Which biaxial strain in the (0001) plane brings the strain normal to the plane of InCuI4 (R-3m) to its target value

At what biaxial strain in the (0001) plane does the strain normal to the plane of InCuI4 (R-3m) come to -1.46 %, within 0.30 %? To answer this, we ran calculations with PBE+D3(BJ) in the unnamed code at a sequence of settings. The set of settings we were able to run comprises -3, -1.5, +1.5 and +3 % and nothing else.

The first run, at +3 %, gave -2.89 %. Since a crystal that is stretched in a plane usually gets thinner across it, and the value found so far was too low, the search shifted to +1.5 %, where the result was -1.41 %. Since this is within the tolerance, the search was complete. Interpolating between the runs, we estimate that exactly -1.46 % would be reached at about +1.55 %.